In this exercise we ask at which strain along [0001] under uniaxial stress the density of SiGe3 (P-6m2) reaches 4.60 g/cm³, within 0.01 g/cm³. We answer it with r2SCAN calculations in VASP 6.6.1. Only the settings -2, -1, 0, +1 and +2 % are open to us, so we work with these.

The first run, at 0 %, gives 4.63 g/cm³. So far the result is too high. Here it helps that stretching a crystal usually lowers its density. Following that, we move to +2 %, which gives 4.56 g/cm³. Using a linear estimate through the last two points gives about +0.9 %. The nearest setting is +1 %, and there the value is 4.60 g/cm³. This meets the target of 4.60 g/cm³ within the tolerance, which took three runs in all.